We look for a crystal with a density of states near the Fermi level of 0.367 states/eV per atom, give or take 0.020 states/eV per atom, among 9 crystals that contain zirconium. Each candidate is calculated in turn with PBEsol in VASP 6.6.1. For each candidate, the volume per atom from earlier calculations is listed here.

```
candidate  structure  volume per atom (Å³)
Zr4AlSiN2      P-6m2                15.603
SrCaZrVO6      F-43m                12.354
Zr2Zn         I4/mmm                19.712
RbZrFeAs2      I-4m2                25.341
Zr3MoC4         C2/m                11.953
Zr2CoCu           Pm                16.415
Zr2Hf3N5      I4/mmm                11.513
Zr2CO       P6_3/mmc                12.547
ZrTaAlC        P-6m2                15.383
```

Among crystals that contain zirconium, a larger volume per atom mostly goes with a higher density of states near the Fermi level, according to earlier results. This guided which candidate to try next. Our first candidate, SrCaZrVO6, gives a density of states near the Fermi level of 0.316 states/eV per atom. To bring the value up, we take ZrTaAlC, which has a larger volume per atom (15.383 Å³). This gives 0.373 states/eV per atom. This crystal therefore meets the requirement, which completes the search after two runs.